**Finding among films that contain tungsten a crystal with a target surface energy**

Out of 12 films that contain tungsten, the aim was to find one with a surface energy of 2.08 J/m², allowing 0.10 J/m². Candidates were calculated one after another with r2SCAN in the unnamed plane-wave code. The mean nearest-neighbour distance of each candidate was already known from earlier calculations and is listed below.

| candidate | crystal structure | film | mean nearest-neighbour distance (Å) |
|---|---|---|---|
| In2WO6(001) | P4_2/mnm | 4.8 Å | 1.96 |
| NiWO4(010) | P2/c | 16.9 Å | 1.85 |
| Ta2NbW5(100) | I4/mmm | 9.0 Å | 2.71 |
| TaW6(010) | Fmmm | 4.5 Å | 2.61 |
| W5Mo2(100) | Fmmm | 4.7 Å | 2.54 |
| Ti5WC6(100) | C2/m | 6.4 Å | 2.12 |
| W2SiGe(11-20) | P-6m2 | 7.8 Å | 2.49 |
| WMoSi3Ge(010) | Amm2 | 9.2 Å | 2.53 |
| ScWO4(010) | Cmmm | 6.9 Å | 1.97 |
| Al5W(10-10) | P6_322 | 8.5 Å | 2.65 |
| WP2(010) | C2/m | 7.9 Å | 2.38 |
| TaW(100) | Cmmm | 6.4 Å | 2.64 |

For films that contain tungsten, earlier results indicated that a larger mean nearest-neighbour distance mostly went with a higher surface energy. We used this to choose among the candidates.

A first run was made for NiWO4(010), giving 1.11 J/m². The value lay below the target, so the search moved to a larger mean nearest-neighbour distance. For Ti5WC6(100), with 2.12 Å, the calculation gave 1.79 J/m². Since the value was below the target, the search moved to a larger mean nearest-neighbour distance with W2SiGe(11-20), at 2.49 Å, which gave 2.42 J/m². Treating the last two results as lying on a straight line suggested a mean nearest-neighbour distance of about 2.29 Å, so WP2(010), with 2.38 Å, was calculated next, yielding 1.90 J/m². The search was closed after four runs. Based on what had been computed and on the rule that steered the choice of candidates, a mean nearest-neighbour distance between 2.38 Å and 2.49 Å was expected for the wanted crystal. No untried candidate fell between those bounds. The result nearest to the goal was 1.90 J/m², obtained for WP2(010).